We are given 11 crystals of four elements and wish to find one whose mean nearest-neighbour distance lies within 0.03 Å of 2.38 Å. The mean nearest-neighbour distance is computed for a single candidate at a time, with PBE in Quantum ESPRESSO 7.5.

Each candidate's mean atomic mass is available in advance, and the values are set out below.

| candidate | mean atomic mass (u) |
|---|---|
| Cu4SeSO10 (Cm) | 32.8 |
| Cs2NaInF6 (Fm-3m) | 51.8 |
| SrCaTiO4 (I4mm) | 34.2 |
| AlInAs2N4 (P3m1) | 43.5 |
| MgZnCd2Te4 (I-4) | 103.1 |
| AlGaAg2Te4 (I-4) | 102.9 |
| Mg2TiGeO6 (R3) | 26.5 |
| CoPd2PtSi4 (Pm) | 72.4 |
| HfMoCN (R3m) | 75.1 |
| RbFeNiAs2 (I-4m2) | 70.0 |
| Ti2Ni2Si3Ge (Pm) | 46.3 |

Previous results for crystals of four elements suggest that a higher mean atomic mass generally accompanies a larger mean nearest-neighbour distance. The choice of candidate is guided by this.

The first candidate is AlInAs2N4, whose mean nearest-neighbour distance comes out at 2.02 Å.

The result is below the target. The next candidate should have a higher mean atomic mass, and CoPd2PtSi4, at 72.4 u, gives 2.38 Å.

So this is the crystal we were seeking, and no further candidates need be examined.